Calculations with PBE+rVV10L in VASP were used to find which of 14 crystals that contain copper has a density of 8.96 g/cm³, within 0.40 g/cm³. We calculated one candidate at a time.

For all candidates, the mean atomic mass is known in advance, as listed below.

| candidate | structure | mean atomic mass (u) |
|---|---|---|
| CoNiCuRu | F-43m | 70.56 |
| TaCu | P4/mmm | 122.25 |
| Ti2AlCu | P3m1 | 46.57 |
| NiCu6Pt | P4/mmm | 79.38 |
| TiCu4S4 | I-42m | 47.81 |
| CuSbF4 | Cmmm | 43.55 |
| AlCu | Pmmn | 45.26 |
| Cu3Au | Cu3Au type | 96.90 |
| Al4Cu | I4/mmm | 34.29 |
| AlCu | R-3m | 45.26 |
| Li2TiCu2S4 | I-42m | 35.23 |
| AlCu | P4/mmm | 45.26 |
| Li2TiCu2S4 | Cm | 35.23 |
| InCu | WC type | 89.18 |

Earlier results for crystals that contain copper show that those with a higher mean atomic mass mostly have a higher density. This trend guides the choice of candidates.

The first calculation, for TiCu4S4, gave 4.58 g/cm³. The last result fell short of the target. We therefore moved to a higher mean atomic mass and calculated NiCu6Pt (79.38 u), obtaining 10.84 g/cm³. A linear estimate based on the last two results points to a mean atomic mass of about 69.90 u. The next candidate was therefore CoNiCuRu, at 70.56 u, which gave 9.66 g/cm³. The search ended without a match. Given the results so far and the rule that guided the search, the wanted crystal should have a mean atomic mass between 47.81 u and 70.56 u. None of the untried candidates falls within this interval. The closest result was that of CoNiCuRu, at 9.66 g/cm³.